The task: among 8 crystals of two elements, find a crystal with a band gap of 7.30 eV, within 0.20 eV. SIESTA 5.4.2 with vdW-DF-cx calculates one candidate after another. Earlier calculations give the volume per atom of each candidate, as the following table lists.

```json
[
  {"candidate": "LiCl", "structure": "rock salt", "volume per atom (Å³)": 16.87},
  {"candidate": "CaF2", "structure": "fluorite", "volume per atom (Å³)": 13.58},
  {"candidate": "CdS", "structure": "wurtzite", "volume per atom (Å³)": 25.12},
  {"candidate": "KI", "structure": "rock salt", "volume per atom (Å³)": 44.09},
  {"candidate": "KCl", "structure": "rock salt", "volume per atom (Å³)": 31.15},
  {"candidate": "KF", "structure": "rock salt", "volume per atom (Å³)": 19.07},
  {"candidate": "K2Se", "structure": "antifluorite", "volume per atom (Å³)": 37.69},
  {"candidate": "CsH", "structure": "rock salt", "volume per atom (Å³)": 32.40}
]
```

The choice follows a trend from earlier results for crystals of two elements: those with a larger volume per atom mostly have a smaller band gap.

A first calculation for KI yields 4.14 eV. The result lies below the target. We therefore turn to KCl, whose volume per atom of 31.15 Å³ is smaller, and obtain 5.33 eV. This is too low, so the next candidate has a smaller volume per atom: KF, with 19.07 Å³. It gives 6.37 eV. Too low, so we pick a crystal with a smaller volume per atom, namely CaF2 at 13.58 Å³. It yields 7.37 eV. This value meets the target of 7.30 eV, so the search has found its crystal.